## Locating the strain along [010] under uniaxial stress that yields a desired uniaxial stress for NbAlCo (Amm2)

We determine the strain along [010] under uniaxial stress at which NbAlCo (Amm2) attains a uniaxial stress of -1.5 GPa to within 0.3 GPa, using PBEsol in VASP 6.6.1. No setting other than -1, -0.5, +0.5 and +1 % can be sampled.

We start at +0.5 % and obtain 1.5 GPa. The value obtained so far is too high. It is known that more stretching needs more tensile stress, so the search moves to -1 % and obtains -3.2 GPa. Linear estimation from the two latest runs gives about -0.46 %. The nearest available setting is -0.5 %, which returns -1.6 GPa. No further adjustment is required, as this result meets the tolerance.

For reference, each run is listed below in order of execution.

| strain (%) | uniaxial stress (GPa) |
|---|---|
| 0.5 | 1.5 |
| -1 | -3.2 |
| -0.5 | -1.6 |